Finding a target band gap among crystals that contain oxygen

The task: find, among 11 crystals that contain oxygen, one with a band gap of 2.13 eV, to within 0.20 eV. Each candidate is calculated separately with MS2 in VASP. Before these calculations, the structures had been relaxed with PBEsol. For every candidate, we already know the mean atomic mass:

```json
[
  {"candidate": "K2PbO3", "structure": "Cmcm", "mean atomic mass (u)": 56},
  {"candidate": "BaSrTi2O6", "structure": "P4mm", "mean atomic mass (u)": 42},
  {"candidate": "Y2ScAlO6", "structure": "R3", "mean atomic mass (u)": 35},
  {"candidate": "ZrHfO4", "structure": "P4/mmm", "mean atomic mass (u)": 56},
  {"candidate": "PbSb2O6", "structure": "P-31m", "mean atomic mass (u)": 61},
  {"candidate": "HfTiO4", "structure": "P4/mmm", "mean atomic mass (u)": 48},
  {"candidate": "Na6S2ClO8F", "structure": "Fm-3m", "mean atomic mass (u)": 21},
  {"candidate": "CaCO3", "structure": "R-3c", "mean atomic mass (u)": 20},
  {"candidate": "MgZnAl4O8", "structure": "F-43m", "mean atomic mass (u)": 23},
  {"candidate": "Ce2TiO6", "structure": "P-3m1", "mean atomic mass (u)": 47},
  {"candidate": "ZrSiO4", "structure": "P2", "mean atomic mass (u)": 31}
]
```

Among crystals that contain oxygen, earlier results link mean atomic mass and band gap: those with a higher mean atomic mass mostly have a smaller band gap. This helps us pick.

We start with Ce2TiO6. The result is 1.26 eV. Since the result is too low, we choose a crystal with a lower mean atomic mass. This is BaSrTi2O6, at 42 u. Its result is 2.22 eV. That matches the target. The search stops here.